**Which biaxial strain in the (010) plane puts the band gap of Hf2SiSnO8 (P-1) where I want it**

Target for Hf2SiSnO8 (P-1): a band gap of 2.972 eV, within 0.008 eV. I change the biaxial strain in the (010) plane and calculate each setting with PBEsol in VASP. For this, I am restricted to runs at -1, -0.5, 0, +0.5 and +1 %.

The first run, at 0 %, gives 2.952 eV.

Too low. With a single point I cannot tell the direction, so I tried +1 % as well and got 2.871 eV.

The last step went the wrong way, so I went to -0.5 %, on the other side. It gives 2.990 eV.

Neither -0.5 % nor 0 % gets within tolerance of the target, although 2.972 eV lies between their results and they are adjacent settings. I note -0.5 % as the closest, with 2.990 eV. A straight line through both results crosses 2.972 eV at about -0.26 %.